**Solution: choosing among films that contain selenium by ionisation energy**

Here the candidates are 13 films that contain selenium, and the target is an ionisation energy of 5.05 eV within 0.07 eV. We compute it with PBE in VASP 6.6.1 for one crystal at a time.

From earlier calculations we have the following values of mean nearest-neighbour distance for the candidates.

```
candidate           crystal structure                    film  mean nearest-neighbour distance (Å)
Zn5Se2S3(11-20)                   R3m                   7.9 Å                                2.327
MgCd3Te2Se2(11-20)               P3m1                   6.8 Å                                2.671
Te5Se(100)                         P2                  11.6 Å                                2.707
TiSnSe4(110)                     Imma                   8.0 Å                                2.542
Bi2Sb2Te3Se3(010)                  Cm                   6.3 Å                                2.732
Pb2SeS(11-20)                    P3m1                  10.1 Å                                2.789
Mg3SnPb2Se6(010)                 C2/m                  18.5 Å                                2.766
Zn3Cd2TeSe4(100)                 Imm2                   8.5 Å                                2.518
Cd3TeSeS(100)                    Imm2                   4.4 Å                                2.580
La2Se2S(11-20)                  P-6m2                   9.3 Å                                2.829
Sb4Te3Se3(010)                   C2/m                   8.3 Å                                2.690
PtSnSe4(110)                     Imma                   8.2 Å                                2.520
Cs3Na6B3Se2O7(100)                  –  9 Å, Se at the surface                                1.991
```

Among films that contain selenium, a larger mean nearest-neighbour distance has so far mostly gone with a lower ionisation energy. This guides the choice of the next candidate.

We start with Pb2SeS(11-20) and obtain 4.49 eV. With the value too low, the next choice is MgCd3Te2Se2(11-20), which has a smaller mean nearest-neighbour distance of 2.671 Å and gives 5.60 eV. Fitting a straight line to the last two results points to a mean nearest-neighbour distance of about 2.729 Å. The nearest candidate left is Bi2Sb2Te3Se3(010) with 2.732 Å, and we find 4.80 eV. The linear estimate through the last two points is a mean nearest-neighbour distance of about 2.713 Å. We calculate Te5Se(100), whose mean nearest-neighbour distance of 2.707 Å is closest, and get 5.01 eV. That makes it the crystal we set out to find.